For AlIn3N4 (Pm), the strain along [010] under uniaxial stress that brings the minimum direct gap to 0.269 eV within 0.004 eV was sought through calculations with PBE in Quantum ESPRESSO 7.5. No settings other than -2.25, -1.5, -0.75 and 0 % can be used in the calculations.

The first run, at 0 %, gave 0.297 eV.
Since the first run, at the outermost setting, gave too high a value, only one direction was left open. Accordingly, -0.75 % was examined next, and 0.270 eV was obtained.
With this, the target was reached to within the tolerance after two runs in total.